The question is which pressure gives ZrO2 (P4_2/nmc) a lattice parameter a of 3.5822 Å, to within 0.0020 Å, and it is answered by PET-MAD-S 1.6 calculations in UPET 0.3.1. Here the available settings are 0, 2.5, 5 and 7.5 GPa, and results exist for no others.

We begin at 5 GPa and obtain 3.5747 Å. We know that pressure usually shortens the lattice parameters. With the value so far too low, this tells us to continue with 2.5 GPa, and that run yields 3.5870 Å. Since no further setting lies between 2.5 GPa and 5 GPa, and neither of their results is within the tolerance of the target, no setting satisfies the condition. The closest is 2.5 GPa, which gives 3.5870 Å. Linear interpolation between the two results suggests that 3.5822 Å would be met at about 3.5 GPa.